The question is which pressure gives WSi2 (I4/mmm) a lattice parameter c of 7.754 Å, allowing a deviation of 0.003 Å. I answer it with the unnamed plane-wave code, at the r2SCAN level. Only the settings 0, 2, 4 and 6 GPa are open to calculation.

I start at 0 GPa and obtain 7.805 Å.

So far the result is too high. It is known that pressure usually shortens the lattice parameters. This points me to 2 GPa, and that run gives 7.787 Å.

The linear estimate through the last two points is 5.7 GPa. Taking the nearest available setting, 6 GPa, I obtain 7.752 Å.

This result lies close enough to 7.754 Å, and the search ends after three runs.